**Adjusting share of Cd replaced by Zn to reach a target formation energy for K2Cd2O3 (P2_1/c)**

This section describes a search for the share of Cd replaced by Zn at which the calculated formation energy of K2Cd2O3 (P2_1/c) equals −1.277 eV/atom within 0.010 eV/atom. All runs used MACE-MPA-0 as implemented in MACE. Runs are available at 0, 25, 75 and 100 % and at no other settings.

We began at 100 %, which yields −1.479 eV/atom. An undershoot at the very first run, which used the outermost setting, leaves a single direction open. Moving one step in that direction, to 75 %, gives −1.419 eV/atom. The last two values, joined by a straight line, point to about 16 %. Since 25 % is the closest available setting, it was used next and gives −1.304 eV/atom. As the value moved towards the target without reaching it, we went on to 0 %, where the result is −1.247 eV/atom. No available setting meets the tolerance. The target, −1.277 eV/atom, lies between the results for the neighbouring settings 0 % and 25 %, of which 25 % comes closer, at −1.304 eV/atom. Interpolating linearly between them places the target at approximately 13 %.

For completeness, the calculations are collected in the following table in chronological order.

| share replaced (%) | formation energy (eV/atom) |
|---|---|
| 100 | −1.479 |
| 75 | −1.419 |
| 25 | −1.304 |
| 0 | −1.247 |